I looked for the share of Ti replaced by Hf that brings the volume per atom of Ti3CrN4 (P4/mmm) to 9.605 Å³, within 0.060 Å³, using r2SCAN in VASP 6.6.1 and trying one setting after another. The settings open to us are 0, 16.7, 50, 83.3 and 100 %, and no other values can be run.

At 50 %, the first calculation came out at 10.304 Å³.

The value was too high. A single run says nothing about the direction, so the second run went to 100 %, where the result was 11.080 Å³.

Drawing a straight line through the last two results puts the target at roughly 5 %. The closest setting I could use was 0 %, and there the result was 9.406 Å³.

A linear estimate from the last two runs gives roughly 12 %, and since 16.7 % is the nearest available setting, I ran that and obtained 9.727 Å³.

The search ended without a match. The target of 9.605 Å³ lies between the results for the neighbouring settings 0 % and 16.7 %, but neither comes within the tolerance. 16.7 % is the closer one, giving 9.727 Å³. Interpolating linearly between the two, the target would be reached at about 10 %.